### Looking through crystals that contain aluminium for the required effective electron mass

The task is to find, among 11 crystals that contain aluminium, a crystal whose effective electron mass is 0.652 mₑ to within 0.020 mₑ. Each candidate is calculated separately using VASP with HLE17. All structures were relaxed beforehand with r2SCAN, and I kept them fixed for the calculations reported here. Earlier calculations already provide the minimum direct gap of each candidate. I list these values here.

```
candidate           minimum direct gap (eV)
AlInAsP (P3m1)                         1.11
Al3In2As3P2 (R3m)                      1.18
Al2GaSbAs2 (I-4m2)                     1.14
Al4AgAu3O8 (Imm2)                      1.31
ScAlSb2O6 (R3m)                        4.11
Al2GaAs2P (I-4m2)                      1.96
AlGa2In2P5 (R3m)                       1.27
AlIn2As2P (Cm)                         0.91
Al2PN (Pmc2_1)                         1.43
Al4P3N (Amm2)                          0.48
Sc2AlIn2N5 (R-3m)                      2.12
```

To choose the next candidate, I relied on earlier results for crystals that contain aluminium: in these, a larger minimum direct gap mostly comes with a larger effective electron mass. First I calculated Al2PN, and the effective electron mass is 0.285 mₑ. The value is too low. So the next pick is Sc2AlIn2N5, whose minimum direct gap is larger, at 2.12 eV. It gives 0.570 mₑ. Since the result is too low, I moved to ScAlSb2O6, whose minimum direct gap is larger at 4.11 eV. The result is 0.657 mₑ. With this result, I have found the crystal I was looking for, after three runs.